Calculations with PBEsol+D3 in SIESTA 5.4.2 determine the strain along [0001] under uniaxial stress that brings the uniaxial stress of ZnO (wurtzite) to −1.6 GPa within 0.2 GPa. Of all settings, only -2, -1, +1 and +2 % can be used for runs.

Starting at +2 %, the result is 2.2 GPa. As more stretching needs more tensile stress, a value that is too high points to −1 %. That run gives −1.6 GPa. The search is complete after two runs, as this result lies within tolerance.